**Search among crystals that contain potassium by band gap**

Calculations with PBE in Quantum ESPRESSO, done for one candidate at a time, are used to find which of 8 crystals that contain potassium has a band gap of 4.76 eV, within 0.20 eV. From earlier calculations, the formation energy of every candidate is already known, as listed below.

```
candidate         structure  formation energy (eV/atom)
K2AlAgCl6             Fm-3m                       −1.52
KLiF2                P4/mmm                       −2.56
KCaCl3     cubic perovskite                       −2.25
K2InAuI6             P4/mmm                       −0.84
KYZr2O6                Amm2                       −3.13
KLaRu2O6               Amm2                       −1.65
K5AuCO                  R3m                        0.06
K2S3                 Cmc2_1                       −0.81
```

In earlier results for crystals that contain potassium, those with a higher formation energy were mostly the ones with a smaller band gap. This is used to pick the next candidate.

Starting with K5AuCO, the calculation gives 0.00 eV.

For KCaCl3, chosen for its lower formation energy of −2.25 eV/atom after a result that was too low, the calculation gives 4.75 eV.

This is the crystal that was looked for, and the search ends here.